# Screening films that contain vanadium for a target density of states near the Fermi level

Question: which of 10 films that contain vanadium has a density of states near the Fermi level of 0.52 states/eV per atom, within 0.02 states/eV per atom? The density of states near the Fermi level is calculated for one candidate at a time with LDA in CP2K 2026.2.

The table below lists the mean nearest-neighbour distance of each candidate, taken from earlier calculations.

```
candidate,crystal structure,film,mean nearest-neighbour distance (Å)
VCrAs2(010),Pmc2_1,18.5 Å,2.353
VMoN2(10-10),P-3m1,4.8 Å,1.998
Ti5VN6(100),C2/m,6.3 Å,2.013
TiVSi4(110),F222,4.0 Å,2.469
V2CN(110),P4/mmm,6.2 Å,1.966
VO2(001),rutile,5.6 Å,1.765
VNi2(010),Immm,8.8 Å,2.435
VN(11-20),WC type,9.5 Å,1.974
V2Cr7(111),–,"7 Å, V at the surface",2.286
VSi2(0001),P6_222,6.3 Å,2.457
```

Within films that contain vanadium, the mean nearest-neighbour distance and the density of states near the Fermi level have tended to rise together: those with a larger mean nearest-neighbour distance mostly have a higher density of states near the Fermi level. This informs the choice.

VNi2(010) was calculated first and gives 1.23 states/eV per atom. Next, V2CN(110), picked for its smaller mean nearest-neighbour distance of 1.966 Å because the last value was too high. It returns 0.83 states/eV per atom. With the result too high, the search moves to VO2(001), whose mean nearest-neighbour distance is 1.765 Å, a smaller value. It yields 0.51 states/eV per atom. That matches the target of 0.52 states/eV per atom, and the search ends after three runs.